The question for P (Pm-3m) is at which volume per atom its pressure reaches −6.0 GPa, within 1.0 GPa. We are answering it with RPBE calculations in the unnamed code. The available settings are 13.041, 13.634, 14.819, 16.005 and 16.598 Å³, and nothing in between can be run.

First up is the run at 14.819 Å³, which gives 0.0 GPa.

So far the result is too high. Since a smaller volume means a higher pressure, we moved to 16.598 Å³ next, and that gave −8.9 GPa.

Drawing a straight line through the last two results puts the target near 16.02 Å³. We ran the closest available setting, 16.005 Å³, and got −6.2 GPa.

This is close enough to the target of −6.0 GPa, and we stop after three runs.